Searching among crystals that contain copper for a chosen net spin moment per atom

We go through 14 crystals that contain copper one at a time, computing the net spin moment per atom with r2SCAN in the unnamed plane-wave code, until one lands within 0.040 μB of 0.304 μB. We take structures that were relaxed beforehand with PBE, not with the method of these calculations.

The table lists the density of states near the Fermi level of every candidate, taken from earlier calculations.

```
candidate          DOS within 0.2 eV of the Fermi level (states/eV per atom)
Zn2Cu3O5 (R-3m)                                                          0.4
BaCu2GeO4 (P-3m1)                                                        0.6
CdCu2SnO4 (P-3m1)                                                        0.4
HfCdCu2O4 (P-3m1)                                                        0.4
Ni2Cu5 (R-3m)                                                            0.5
Co2Cu (I4/mmm)                                                           0.8
Co3Cu5 (P-6m2)                                                           0.7
CdCu2GeO4 (P-3m1)                                                        0.4
NiCuF4 (Cmmm)                                                            0.4
Co2Cu3 (R-3m)                                                            0.6
Co2CuAg (P4mm)                                                           0.7
Co3Ni2Cu2 (I4mm)                                                         0.8
Al2CoCu (P4/mmm)                                                         0.3
GaCuO2 (P3m1)                                                            0.3
```

For crystals that contain copper, earlier results link a higher density of states near the Fermi level to a larger net spin moment per atom in most cases. That guides which candidate comes next.

Starting candidate GaCuO2. Result: 0.058 μB. That is too low, so we move to a crystal with a higher density of states near the Fermi level: Zn2Cu3O5, at 0.4 states/eV per atom. It gives 0.300 μB. This is the crystal we want, and the search ends.